For ZnTe (wurtzite), the share of Te replaced by S is varied until the lattice parameter a comes to 4.0214 Å within 0.0200 Å, with each run calculated by Stillinger-Weber in LAMMPS. For now, the runs are limited to the settings 0, 16.7, 66.7, 83.3 and 100 %.

A first run at 100 % comes out at 3.8221 Å.

Too low at the extreme setting means the remaining settings are all on one side. The next run uses 66.7 % and returns 4.0088 Å.

That is close enough to 4.0214 Å, and the search stops after two runs.